**Finding the biaxial strain in the (001) plane that sets the band gap of WSnO5 (Pmc2_1)**

Which biaxial strain in the (001) plane gives WSnO5 (Pmc2_1) a band gap of 0.64 eV, within 0.03 eV? Runs with PBEsol in VASP 6.6.1 are used to find it. Runs are available only at -1.5, -0.75, 0, +0.75 and +1.5 %.

The first setting is +1.5 %. It gives 0.16 eV. The starting setting was the most extreme one available. Its value fell short of the target. Settings on the far side do not exist, so the search moved the other way. With +0.75 %, the value is 0.23 eV. The last step went the right way but not far enough. The next run is at 0 %. It gives 0.45 eV. A straight line through the last two runs reaches the target at about -0.65 %. The nearest available setting is -0.75 %. It gives 0.63 eV. No further runs are needed. The tolerance is met.